## On the biaxial strain in the (001) plane required for a given in-plane stress in MgZnO2 (Cmmm)

At which biaxial strain in the (001) plane does the in-plane stress of MgZnO2 (Cmmm) reach -1.0 GPa, within 0.2 GPa? This was determined by r2SCAN calculations in the unnamed plane-wave code. The setting may take the values -1.6, -0.8, +0.8 and +1.6 % and no others.

Starting at -1.6 %, the calculation returns -2.0 GPa.
The result up to this point is too low. Given that more stretching needs more tensile stress, the setting -0.8 % is taken next, and it gives -1.0 GPa.
This result is close enough to the target, within the stated tolerance, and the search ends at this point.